The aim was to identify, among 12 crystals that contain nickel, a crystal whose maximum atomic spin moment equals 3.925 μB to within 0.100 μB. Calculations at the PW91 level were run with SIESTA for one candidate at a time. Prior to these calculations, the structures were relaxed with PBE. For each candidate, the density of states near the Fermi level was determined in earlier calculations. These values are listed in the following table.

| candidate | DOS within 0.2 eV of the Fermi level (states/eV per atom) |
|---|---|
| MnInNiSn (F-43m) | 0.4 |
| MgZnFeNi (Pmm2) | 0.6 |
| FeNi (WC type) | 0.8 |
| MnCoNi2 (Pmmm) | 0.8 |
| ZnFeNiAg (Pmm2) | 0.8 |
| Ni3Au (Fm-3m) | 1.4 |
| MnGaNiSn (F-43m) | 0.4 |
| Al5Co4Ni (P4/m) | 0.6 |
| La2NiS4 (I4/mmm) | 0.7 |
| FeNiPdPt (Pmmm) | 0.8 |
| MnNi2Sb (Heusler) | 0.6 |
| Co4NiRh (Cm) | 1.0 |

Among crystals that contain nickel, a higher density of states near the Fermi level has mostly been found together with a smaller maximum atomic spin moment in earlier results. The choice of the next candidate is guided by this.

The calculations began with ZnFeNiAg, whose maximum atomic spin moment came out as 2.816 μB.

A result below the target was obtained, so MgZnFeNi was selected, having a lower density of states near the Fermi level of 0.6 states/eV per atom. The calculation gave 2.637 μB.

The result for MgZnFeNi moved away from the target, contrary to the rule of thumb. The density of states near the Fermi level is therefore not the only factor, and the search was continued. Since the last result was too low, a candidate with a lower density of states near the Fermi level was taken. For MnInNiSn (0.4 states/eV per atom), 3.946 μB was obtained.

The target of 3.925 μB is thus met within the tolerance, and the search is concluded after three runs.